I sought the biaxial strain in its plane at which the maximum zone-centre phonon frequency without LO shift of CaH2O2 (single layer) comes to 3781.66 cm⁻¹ with a tolerance of 2.00 cm⁻¹, running PBEsol calculations in CP2K at several settings. Calculations are available only at the following settings: -3, -1.5, 0, +1.5 and +3 %.

At 0 %, the starting point, the result is 3786.59 cm⁻¹. As the value is too high and its dependence on the setting is not yet known, I made a second run at +1.5 %. It gives 3775.02 cm⁻¹. No setting meets the tolerance. The target of 3781.66 cm⁻¹ lies between the results for 0 % and +1.5 %, two neighbouring settings, but neither comes close enough. The nearer of the two is 0 %, with 3786.59 cm⁻¹, and a straight line between the two results reaches the target at about +0.6 %.